Which of 10 crystals of space group Immm has a transverse speed of sound of 3.4 km/s (tolerance 0.1 km/s)? Candidates are evaluated sequentially with PBEsol in the unnamed plane-wave code. Known values of mean atomic mass for all candidates are as follows.

| candidate | mean atomic mass (u) |
|---|---|
| Al2Se3 | 58.18 |
| KAg2Cl3 | 60.20 |
| Mn3Fe6SiGe2 | 56.10 |
| VCo2 | 56.27 |
| VPt2 | 147.03 |
| Mg2SnTe3 | 91.69 |
| MgZn3F8 | 31.04 |
| Mg2SnSe3 | 67.37 |
| Mg2SnS3 | 43.92 |
| HfTi2C3 | 51.71 |

For crystals of space group Immm, a lower transverse speed of sound is mostly found together with a higher mean atomic mass, according to earlier results. Candidates are chosen accordingly.

1. Initial candidate: Mg2SnTe3, with 2.2 km/s.
2. The last value lies below the target. Moving to a lower mean atomic mass, HfTi2C3 (51.71 u) is calculated, and 4.8 km/s is obtained.
3. Linear estimate: mean atomic mass of about 73.24 u. Among the remaining candidates, Mg2SnSe3 (67.37 u) is nearest and yields 2.6 km/s.
4. A straight line through the last two results places the target at a mean atomic mass of about 61.68 u. The closest remaining candidate is KAg2Cl3 (60.20 u), which gives 1.2 km/s.
5. For KAg2Cl3, the deviation from the target increased against expectation. Mean atomic mass alone does not determine the outcome. Since the last result is too low, tried VCo2 (a lower mean atomic mass, 56.27 u) and got 3.3 km/s.

This crystal meets the criterion. The search ends after five runs.